### Mean nearest-neighbour distance of SiGeO4 (Cmmm) as a function of biaxial strain in the (100) plane

The aim here is to find the biaxial strain in the (100) plane at which SiGeO4 (Cmmm) has a mean nearest-neighbour distance of 1.849 Å, within 0.001 Å. The mean nearest-neighbour distance was calculated with RPBE in GPAW 26.7.0. The setting can take only the values -2, -1, 0, +1 and +2 %, and no other values were available for the calculations.

The search begins at 0 %, with a result of 1.841 Å.

Our value is too low. We know that stretching a crystal usually moves its atoms apart, so the next setting to try is +1 %, and it yields 1.849 Å. With this, the target of 1.849 Å is met within the tolerance, and the search is finished after two runs.